Picking one of the films that contain lithium by its ionisation energy

Here the question was which of 11 films that contain lithium reaches an ionisation energy of 4.32 eV, to within 0.10 eV. The candidates were done one after another with PBEsol in the unnamed code.

Earlier calculations give the band gap for every candidate, listed here:

```
candidate           crystal structure    film  band gap (eV)
Li3SbO4(100)                   I4/mmm   8.3 Å           2.08
Li3Al2GaO6(010)                  C2/m  12.8 Å           3.49
LiTaO3(11-20)                     R3c   5.1 Å           3.93
LiGdSe2(11-20)                   R-3m   4.1 Å           1.70
Na3LiAgBr2Cl3(100)               Imm2   6.0 Å           1.36
Li2SnN2(11-20)                  P-3m1   4.9 Å           0.51
Li2MgZrO4(100)                  I-4m2   8.4 Å           3.84
Li2VAlO4(100)                    Pmmn   8.1 Å           0.17
LiSbO3(11-20)                     R-3  10.4 Å           2.22
CaLi2SiO4(100)                  I-42m  10.0 Å           3.94
Li3PS4(100)                     I-42m  13.9 Å           2.09
```

Earlier results for films that contain lithium show that those with a larger band gap mostly have a higher ionisation energy. That gives a sensible way to choose which candidate to try.

The first candidate is Li3Al2GaO6(010), and its ionisation energy comes out at 6.02 eV. Too high, so the next choice is a crystal whose band gap is smaller. That is LiGdSe2(11-20), at 1.70 eV, and it comes out at 5.43 eV. The result is above the target. I therefore moved to a crystal with a smaller band gap, namely Li2SnN2(11-20) (0.51 eV), which gives 4.31 eV. This crystal is the answer, since its result is within the tolerance of the target.